Among 14 crystals of space group P4/mmm, we look for a density of 10.820 g/cm³, allowing a tolerance of 0.300 g/cm³. The density is computed with PBEsol in Quantum ESPRESSO, one candidate at a time. Each candidate's mean atomic mass is available beforehand and is shown below.

```
candidate   mean atomic mass (u)
SrCoPO2                       42
CsKF2                         53
HfWN2                         98
Mg2SeS                        40
Al2CoRu                       53
MnFePd6                       94
Ca2NbFeO6                     32
Ti4Cu3Ir                      72
ScTiRu2                       74
Ti2TaNbRu4                    97
Ti2AlRu                       56
CoSi2                         38
SrTiAl2O6                     29
Li6BrClO2                     19
```

In crystals of space group P4/mmm, as earlier results show, those with a higher mean atomic mass mostly also have a higher density. The search is directed accordingly.

A first calculation for Li6BrClO2 yields 2.667 g/cm³. Since the result is too low, the next candidate should have a higher mean atomic mass. We choose ScTiRu2, with 74 u, and obtain 8.219 g/cm³. The value falls short of the target, so we turn to a higher mean atomic mass and calculate MnFePd6 (94 u), which yields 10.974 g/cm³. No further crystals need to be examined, since this one meets the target within the tolerance.